We seek the share of Si replaced by Sn at which Si2GeN4 (P2_1/m) has a lattice parameter b of 3.116 Å, to within 0.020 Å. The answer comes from MACE-MPA-0+D3(BJ) calculations run in MACE 0.3.16. The accessible settings are limited to 0, 25, 50, 75 and 100 %.

The search begins at 75 %, which yields 3.225 Å. Since the value is too high and one run gives no trend, a further run follows at 50 %. It gives 3.124 Å. With this value the target is reached within the tolerance. The search is complete.